## Adjusting the pressure to set the mean nearest-neighbour distance of Zr3HfO8 (Cmmm)

Using PET-MAD-S 1.6 in UPET 0.3.1, we seek the pressure for which the mean nearest-neighbour distance of Zr3HfO8 (Cmmm) comes to 2.1828 Å, allowing a tolerance of 0.0008 Å. Runs were possible at 0, 2, 4 and 6 GPa and at no other settings, which limits the question to these points.

We begin at 0 GPa, which yields 2.1939 Å. The value so far was too high. Because pressure usually brings the atoms closer together, the next run used 4 GPa, which gave 2.1829 Å. That is close enough to the target of 2.1828 Å, and the search is complete after two runs.